### CaTe (rock salt): the pressure required for a prescribed band gap

To determine at which pressure the band gap of CaTe (rock salt) comes to 1.39 eV (within 0.01 eV), we performed a series of PBE calculations with FLEUR. All calculations were carried out on structures that had been relaxed beforehand using PBEsol. Runs can be carried out only at 0, 0.5, 1 and 1.5 GPa, with no intermediate settings.

A first calculation at 0 GPa gives a value of 1.43 eV.

With the first run placed at one end of the range of settings and its result too high, all remaining candidates lie on a single side. Among them, 1 GPa comes next, and it gives 1.36 eV.

From a straight line through the last two points, the target should lie at roughly 0.57 GPa. The run at 0.5 GPa, the nearest setting available, yields 1.39 eV.

The value is within the tolerance, which ends the search.